Among 11 crystals of three elements, a crystal with a mean nearest-neighbour distance within 0.040 Å of 2.360 Å is sought. Each candidate is calculated in turn with PBEsol, using Quantum ESPRESSO.

The table below gives the known mean atomic mass of every candidate.

```
candidate,mean atomic mass (u)
B2PN (I-42d),17
Ti3Ta3Si4 (Amm2),80
SrCa2F6 (I4/mmm),31
TaNb3Sb4 (Pmm2),118
Ga2AsN (R3m),57
CsLiSe (P4/nmm),73
TiNbO4 (Pmn2_1),34
InNi2Sn (Heusler),88
TiCr3Si4 (R3),40
Ga3As2N (I-4m2),62
BaSr3S4 (Pm-3m),66
```

Since earlier results for crystals of three elements mostly pair a higher mean atomic mass with a larger mean nearest-neighbour distance, the candidates are chosen accordingly.

A first calculation for BaSr3S4 gives 3.039 Å.

This is too high, so a crystal with a lower mean atomic mass is next: B2PN, with a mean atomic mass of 17 u. It gives 1.705 Å.

Joining the last two results by a straight line gives about 41 u as the mean atomic mass for the target. TiCr3Si4, with 40 u, is nearest among those left and gives 2.333 Å.

This crystal satisfies the tolerance and is the one looked for, and the search concludes after three runs.